The question is at which share of Bi replaced by Sc the density of Bi2SeO2 (I4/mmm) reaches 8.1 g/cm³, within 0.2 g/cm³. I answer it with SevenNet-0 calculations in SevenNet. Only the following settings can be run: 0, 25, 50, 75 and 100 %.

A first calculation at 75 % yields 5.8 g/cm³.

Too low. A single run gives no direction, so I added a run at 25 % and got 8.2 g/cm³. This is close enough to the target of 8.1 g/cm³, and the search ends after two runs.